## Selecting the pressure for a given change in volume per atom in Ta2Co3Mo3 (Amm2)

At which pressure does the change in volume per atom of Ta2Co3Mo3 (Amm2) come to −2.179 %, within a tolerance of 0.100 %? Calculations with PBE, carried out in VASP 6.6.1, are used to answer this. Runs were possible at 2.5, 5, 7.5 and 10 GPa only, and the discussion below is confined to these settings.

The search begins at 10 GPa, where the result is −4.079 %. An extreme setting was chosen for the first run, and the result falls short of the target. Consequently the search is confined to one side of the range. The next run, at 7.5 GPa, returns −3.140 %.

Drawing a straight line through the two most recent results, the target would be met at approximately 4.9 GPa. The calculation is therefore made at 5 GPa, the nearest available setting, and gives −2.152 %. This lies within the tolerance, and the search therefore ends after three runs.